The task is to find the pressure at which InNi2Bi (P4mm) has a change in volume per atom of -10.87 %, within 0.40 %. The runs use PBEsol in the unnamed code. Runs can be made only at 4, 8, 12 and 16 GPa. Settings in between cannot be run.

The search begins at 8 GPa, with a result of -6.35 %. A second run is needed to find the direction, since the value is too high. At 4 GPa it gives -3.48 %. Draw a straight line through the last two results. It meets the target at roughly 14.3 GPa. Next run: 16 GPa, giving -10.91 %. That meets the tolerance, and the search stops after three runs.